Aim: find the biaxial strain in the (010) plane at which AlInSbP (Pmm2) has a band gap of 0.214 eV, within 0.004 eV. Calculations with PBEsol+D3 in PySCF. The crystal structures were relaxed beforehand with r2SCAN. Available settings for the runs: -1.5, 0, +0.75 and +1.5 %. No other values can be run.

At 0 % the first run gives 0.189 eV. The value is below the target, and the direction is not yet known. Second run at +1.5 % gives 0.223 eV.

The results at 0 % and +1.5 % enclose the target. At +0.75 %, in between, the value is 0.214 eV. That meets the target 0.214 eV within tolerance. Search stopped after three runs.